Problem: at which biaxial strain in the (110) plane does the volume per atom of VO2 (P4_2/mnm) reach 9.998 Å³, within 0.020 Å³? Calculations with PBEsol in VASP 6.6.1 answer this. Results can be obtained for 0, +0.75, +1.5 and +2.25 %, and for no other settings.

At 0 %, the first run gives 9.641 Å³.

Here the value is too low. It is known that stretching a crystal usually gives it more volume, so +0.75 % is chosen next. The run gives 9.760 Å³.

From the last two runs, a linear estimate gives about +2.25 %. Of the settings available, +2.25 % is nearest: 9.996 Å³.

The search therefore ends here, after three runs, with a result close enough to 9.998 Å³.